One candidate at a time, B3LYP calculations in VASP give the band gap of 8 crystals that contain nitrogen, until one reaches 4.58 eV within 0.08 eV. The geometries come from an earlier relaxation with LDA.

Each candidate's mean atomic mass is already available, as listed here.

| candidate | structure | mean atomic mass (u) |
|---|---|---|
| Si2GeN4 | R3m | 26 |
| ScAl2InN4 | Pmmm | 34 |
| Ge3N4 | P31c | 39 |
| ZrSi5N8 | I-4 | 25 |
| ZnSiN2 | R3m | 30 |
| Sc3InN4 | Pmmm | 38 |
| TiSi5N8 | I-4 | 21 |
| ScGaInN3 | P2_1 | 45 |

Earlier results for crystals that contain nitrogen show that those with a higher mean atomic mass mostly have a smaller band gap. This guides the choice among the candidates.

First comes ZnSiN2, whose band gap is 2.58 eV. To raise the result, we choose TiSi5N8, whose mean atomic mass of 21 u is lower. The calculation gives 4.56 eV. With a value this close to the target of 4.58 eV, this crystal is the answer, found after two runs.